Going through crystals of space group R-3m to hit a chosen Debye temperature

The question is which of 13 crystals of space group R-3m reaches a Debye temperature of 387.28 K, give or take 30.00 K. Each candidate gets its own GFN1-xTB calculation in tblite.

What we do know up front is the mean atomic mass of every candidate:

```
candidate  mean atomic mass (u)
Si3Sn                        51
SiGe                         50
SiSn4                       101
AlP                          29
HfSi5N8                      31
Ag2ICl                       95
TiSi5N8                      21
Cu2ICl                       72
BP                           21
SiC4                         15
SiC                          20
ZrSi5N8                      25
In4AsP3                      78
```

In crystals of space group R-3m, the trend from earlier results is that the Debye temperature is mostly lower where the mean atomic mass is higher. We'll let that guide the choice.

Starting with BP, the result is 945.58 K. Too high. Next is Cu2ICl, whose mean atomic mass is higher at 72 u, and it gives 250.64 K. Since the result is below the target, we pick SiGe with its lower mean atomic mass of 50 u. That gives 382.96 K. This crystal fits, and the search ends after three runs.